Calculations with PET-OMat-S+D3(BJ) in UPET were run for Mg3Zn2CdO6 (P3m1) to find the pressure giving a lattice parameter c of 14.918 Å, within 0.010 Å. Runs were limited to 0, 2.5, 5 and 7.5 GPa, and the answer was sought among these settings only.

A first run was made at 0 GPa. It gave 15.110 Å. The result was too high, and it is known that pressure usually shortens the lattice parameters. The search therefore moved to 2.5 GPa, which gave 15.039 Å.

A linear estimate from the last two runs put the target at about 6.8 GPa, so we ran at 7.5 GPa, the closest setting available. It gave 14.914 Å. With this result inside the tolerance, the search was complete after three runs.